## Determination of the biaxial strain in the (100) plane at which HfTi3VN5 (Cm) attains a prescribed volume per atom

For HfTi3VN5 (Cm), the biaxial strain in the (100) plane is sought at which the volume per atom amounts to 9.760 Å³, with a tolerance of 0.020 Å³. Calculations with MACE-MPA-0 in MACE 0.3.16 serve to find it. The settings open to calculation are restricted to -1, 0, +1 and +2 %.

A first calculation is made at 0 %, giving 9.865 Å³. Because the current result is too high and stretching a crystal usually gives it more volume, the search proceeds to -1 %. The value found there is 9.748 Å³. This is within the tolerance, and the search ends. The setting at which exactly 9.760 Å³ would be reached is estimated by interpolation between the runs as about -0.90 %.